This search aims to find the biaxial strain in the (111) plane at which BaTiO3 (cubic perovskite) attains a mean nearest-neighbour distance of 2.1267 Å, to within 0.0020 Å, using rigid-ion Morse calculations in LAMMPS. Because the runs could be performed only at -3, -2, -1 and 0 %, the search for the wanted value is restricted to these settings.

A first calculation at 0 % gives 2.1671 Å. The value so far was too high. Because stretching a crystal usually moves its atoms apart, the next run used -2 %, which gave 2.1395 Å. The straight line through the two latest points crosses the target at about -2.9 %, and the nearest available setting, -3 %, yields 2.1260 Å. This lies within the tolerance, so the search ends here.